Finding the pressure that gives TiNiSi4 (Amm2) a chosen volume per atom

Target: a volume per atom of 12.5 Å³ for TiNiSi4 (Amm2), within 0.1 Å³. The setting to vary is the pressure. All runs use r2SCAN in VASP 6.6.1. Settings are fixed in advance. They are 0, 2, 4 and 8 GPa, and runs are possible at these only.

The first run is at 0 GPa. It gives 13.2 Å³.
So far the result is too high. Since pressure lowers the volume per atom, the search moves to 2 GPa. That run gives 13.0 Å³.
The last two runs define a straight line. It meets the target near 7.0 GPa. The run is made at 8 GPa, the nearest setting, and gives 12.5 Å³.
The result meets the target of 12.5 Å³ within the tolerance. The search stops after three runs.